# Finding a target effective electron mass among crystals that contain lanthanum

The question is which of 12 crystals that contain lanthanum comes within 0.05 mₑ of an effective electron mass of 0.88 mₑ. Calculations with r2SCAN+rVV10 in the unnamed code check one candidate at a time. The table lists the band gap of every candidate, taken from earlier calculations.

| candidate | band gap (eV) |
|---|---|
| NaSrLaTi4PbO12 (P-42m) | 2.00 |
| LaYTa2S8 (Cm) | 0.40 |
| La3YO6 (Cm) | 4.25 |
| LaTaO4 (P2/c) | 4.43 |
| La3LuO6 (Cm) | 4.24 |
| LaGaB2O6 (R3) | 4.43 |
| La2HfPbO6 (R-3) | 2.51 |
| La4Te3S3 (R3m) | 1.19 |
| La2BeSb2Te (P-6m2) | 0.84 |
| La2SnPbO6 (R-3) | 2.47 |
| KLaSn2O6 (P4/mmm) | 2.38 |
| LaGaBi2O6 (R3) | 2.91 |

The choice follows a trend seen in earlier results for crystals that contain lanthanum. Those with a larger band gap mostly have a larger effective electron mass.

The search begins with LaTaO4, whose effective electron mass is 1.58 mₑ. Since the value is too high, we choose La2HfPbO6, whose band gap is smaller at 2.51 eV. Its result is 1.49 mₑ. The result exceeds the target. We move to a smaller band gap and pick La2BeSb2Te (0.84 eV), which gives 0.56 mₑ. By a straight line through the last two results, the target lies near a band gap of 1.41 eV. Closest among those left is La4Te3S3 with 1.19 eV, and it gives 0.85 mₑ. That is within the tolerance, so this crystal is the one sought. The search stops here.